Selecting among crystals that contain arsenic by effective electron mass

Which of 9 crystals that contain arsenic has an effective electron mass of 0.33 mₑ, within 0.02 mₑ? To answer this, the candidates are calculated one at a time with PBEsol in VASP. The following table collects known values. It lists the band gap of each candidate, as found in earlier calculations.

| candidate | structure | band gap (eV) |
|---|---|---|
| Al4In2As5P | Cm | 1.182 |
| CoAgAsCl | R3m | 0.469 |
| Ga8SbAs6P | Pmm2 | 0.311 |
| Mg3SbAs | C2/m | 0.389 |
| AlGa4AsP4 | R3m | 1.210 |
| Na6AsPO8 | P23 | 3.337 |
| Al2GaIn2As5 | Pm | 0.377 |
| NaAsF4 | Pmn2_1 | 3.847 |
| B5As4P | R3m | 0.988 |

For crystals that contain arsenic, a larger band gap mostly goes with a larger effective electron mass. The search uses this as a guide. The first candidate is CoAgAsCl. Its effective electron mass comes out as 0.52 mₑ. The result is too high. The next candidate is Al2GaIn2As5, with a smaller band gap of 0.377 eV. It gives 0.04 mₑ. This falls short of the target. The next crystal, Mg3SbAs, has a larger band gap of 0.389 eV. Its result is 0.24 mₑ. The search ended without a match. From the results so far and the search rule, the wanted crystal should have a band gap between 0.389 eV and 0.469 eV. None of the untried candidates lies in that range. The closest result was that of Mg3SbAs, with 0.24 mₑ.